## The biaxial strain in the (0001) plane at which Ta2W3N5 (P-6m2) reaches a given volume per atom

We seek the biaxial strain in the (0001) plane at which Ta2W3N5 (P-6m2) has a volume per atom of 10.715 Å³, to within 0.020 Å³, and determine it with PBE calculations in VASP. For this question the available settings are 0, +0.8, +1.6 and +2.4 %, and the answer must be drawn from among them.

We begin at 0 % and obtain 10.604 Å³. It helps here to recall that stretching a crystal usually gives it more volume. The value obtained so far is too low, so the next run uses +0.8 %, on the side this indicates, and yields 10.722 Å³. This is close enough to the target, and no further run is needed.